We search 8 point defects in crystals that contain nitrogen for a crystal with a change in volume per atom of 0.491 %, accepting deviations up to 0.100 %. Each candidate is calculated separately with HSE06 in the unnamed plane-wave code.

The table below gives, for each candidate, the distance to the site's neighbours obtained in earlier calculations.

```
candidate,crystal structure,defect,mean distance to neighbours (Å)
Al3AsN2,I-4m2,"20% Se, −0.75% biaxial strain in the (001) plane",2.3931
TiN,rock salt,"Gd-doped, cell of 32 atoms",2.2550
NbN,NiAs type,"Sb-doped, cell of 36 atoms",2.3653
Hf2TiN3,P2_1/m,25% Zr,2.2643
ZrN,rock salt,"Ca-doped, cell of 54 atoms",2.3506
MoN,P6_3mc,"Cr-doped, cell of 32 atoms",2.1072
Zr3SiGe2N8,Imm2,"Nb-doped, cell of 28 atoms",2.1340
ZrHfN2,P-6m2,"W-doped, cell of 36 atoms",2.2096
```

In earlier results for point defects in crystals that contain nitrogen, those with a larger distance to the site's neighbours have mostly shown a larger change in volume per atom too, and the selection of candidates relies on this.

The search starts with Al3AsN2 with 20% Se, whose change in volume per atom is calculated to be 0.997 %.

To bring the value down toward the target, a crystal with a smaller distance to the site's neighbours is chosen next: Sb-doped NbN, at 2.3653 Å, which gives 1.749 %.

For Sb-doped NbN the result departs from the target instead of approaching it, so the distance to the site's neighbours cannot be all that matters. The search goes on from here. Because the last result is too high, we move to Hf2TiN3 with 25% Zr, whose distance to the site's neighbours of 2.2643 Å is smaller. The calculation yields 0.345 %.

To raise the value toward the target, a crystal with a larger distance to the site's neighbours is chosen next: Ca-doped ZrN, at 2.3506 Å, which gives 0.506 %.

This crystal thus meets the target within the tolerance, which concludes the search after four runs.